The task is to find the biaxial strain in its plane at which the minimum direct gap of LaYGeI2 (single layer) reaches 0.491 eV, within 0.010 eV. Each run is a PBE calculation in Quantum ESPRESSO. The set of permitted settings is limited to -1.5, -0.75, 0, +0.75 and +1.5 %.

Starting at +1.5 %, the run returns 0.610 eV. With the first run at an end of the range and its value too high, only one direction is left to explore. The workflow continues with 0 %: 0.511 eV. The result moved toward the target but fell short, so the next run is at −0.75 %, further on. It gives 0.462 eV. Between −0.75 % and 0 % the result passes the target of 0.491 eV, but both values stay outside the tolerance and no further setting is available. The best result is 0.511 eV, at 0 %. A straight line through the two results reaches the target at about −0.31 %.

The complete sequence of runs, as performed, is given in the table that follows.

| strain (%) | minimum direct gap (eV) |
|---|---|
| 1.5 | 0.610 |
| 0 | 0.511 |
| −0.75 | 0.462 |